Task: among 13 crystals of four elements, find one with a band gap of 5.017 eV, within 0.200 eV. Each candidate is calculated separately with HSE06 in VASP 6.6.1. Before these calculations, the structures had been relaxed with another method, LDA. Each candidate's mean atomic mass is given below. It does not need to be calculated:

| candidate | structure | mean atomic mass (u) |
|---|---|---|
| ScGa2InO6 | P-6m2 | 39.52 |
| Os2P2NCl | Pc | 81.98 |
| Ga5InSbN5 | P3m1 | 54.60 |
| Li3PSe3S | Cm | 40.10 |
| Ba2HfPbO6 | P4/mmm | 75.63 |
| ZnCdHgTe3 | Imm2 | 126.86 |
| Al3GaAsP3 | R3m | 39.81 |
| KLaHf2O6 | Pmm2 | 63.10 |
| GaBSbAs | R3m | 69.30 |
| Sc2TiZnO6 | R3 | 29.92 |
| Cs2NaBiF6 | Fm-3m | 61.18 |
| GaInAsP | R3m | 72.61 |
| GeSb2Te2Se2 | I-4m2 | 104.18 |

For crystals of four elements, the mean atomic mass and the band gap mostly move in opposite directions in earlier results, with a higher mean atomic mass going with a smaller band gap. The choice below follows this.

The search begins with Os2P2NCl, whose band gap is 0.929 eV. The result is too low, so the search moves to a lower mean atomic mass. For ScGa2InO6, with 39.52 u, the value is 3.621 eV. With the value below the target, Sc2TiZnO6 is chosen for its lower mean atomic mass of 29.92 u. It yields 4.925 eV. The search among the candidates therefore ends with this crystal, whose result lies within the tolerance.